The aim was to identify the biaxial strain in the (0001) plane at which ZrHf2C2N (P3m1) has a mean nearest-neighbour distance of 2.3106 Å, within 0.0020 Å. To this end, PBE calculations were carried out with VASP. Only the settings -1.2, 0, +1.2 and +2.4 % could be sampled in the calculations.

A first run at 0 % gave 2.2962 Å. The value obtained so far was too low. Since stretching a crystal usually moves its atoms apart, the search moved to +2.4 %, which gave 2.3244 Å. A linear estimate from the previous two runs suggests +1.2 %. Accordingly, +1.2 % was chosen as the nearest available setting, yielding 2.3102 Å. This result agrees with the target within the tolerance, so that no further runs were required.

The following table collects every run described in this section, in the sequence in which it was carried out.

```
strain (%),mean nearest-neighbour distance (Å)
0,2.2962
2.4,2.3244
1.2,2.3102
```